I searched for the pressure at which the calculated volume per atom of RuMoCN (P-6m2) equals 9.754 Å³ within 0.008 Å³. All runs used PBEsol in VASP 6.6.1. Only a fixed set of settings could be run, namely 0, 2, 4 and 6 GPa.

At 2 GPa, the first calculation yielded 9.812 Å³. The last result was too high, and because pressure lowers the volume per atom, the following run used 6 GPa. It returned 9.705 Å³.

A straight line through the last two runs reaches the target at about 4.2 GPa. The nearest available setting is 4 GPa, and it gave 9.758 Å³. Since this value lies within the tolerance, no further runs were needed, and the search took three runs in total.